Using VASP and r2SCAN, we look for the biaxial strain in the (100) plane at which the calculated density of Cd4Te3Se (Pmm2) equals 5.813 g/cm³, allowing a deviation of 0.010 g/cm³. For this task, the runs have been set up at -4.5, -3, -1.5 and 0 % and at no other settings.

A first run at 0 % gives a value of 5.636 g/cm³.

Since the value is too low and stretching a crystal usually lowers its density, there is no need to test settings on the other side. The next run, at −1.5 %, produces 5.726 g/cm³.

The linear estimate based on the last two runs is about −2.9 %. Since −3 % is the nearest setting we have, we run there and find 5.814 g/cm³.

This result is within the tolerance, which completes the search.

Taken together, the calculations above make up the following list of runs, given in chronological order.

```
strain (%),density (g/cm³)
0,5.636
-1.5,5.726
-3,5.814
```